For LuCrO3 (Pnma), the pressure is varied until the volume per atom reaches 10.43 Å³ within 0.02 Å³. Each run is a PET-OMat-S+D3(BJ) calculation in UPET 0.3.1. The data set covers 0, 3, 6 and 9 GPa and no intermediate settings.

At 3 GPa, the starting run gives 10.59 Å³. The value so far is too high. Since pressure lowers the volume per atom, the next run uses 9 GPa, which gives 10.29 Å³. By a linear estimate from the last two runs, the target lies at about 6.2 GPa. Running at 6 GPa, the nearest available setting, gives 10.43 Å³. Since this lies within the tolerance of the target, no further runs are needed.